### Finding the biaxial strain in the (010) plane that gives Mg3Cd4HgSe8 (Pm) a target strain normal to the plane

At which biaxial strain in the (010) plane does the strain normal to the plane of Mg3Cd4HgSe8 (Pm) come to -1.8 %, within 0.3 %? Calculations with revPBE+D3 in SIESTA 5.4.2 answer the question. The data set contains runs at -2, -1, +1 and +2 % only.

We start at +1 % and obtain -1.3 %.

Because the value is too high and a crystal that is stretched in a plane usually gets thinner across it, the search chooses +2 % next. That run returns -2.6 %. The search ends without a match. The target of -1.8 % lies between the results for the neighbouring settings +1 % and +2 %, yet both miss the tolerance. Of the two, +1 % comes closest with -1.3 %. Linear interpolation puts the target at roughly +1.4 %.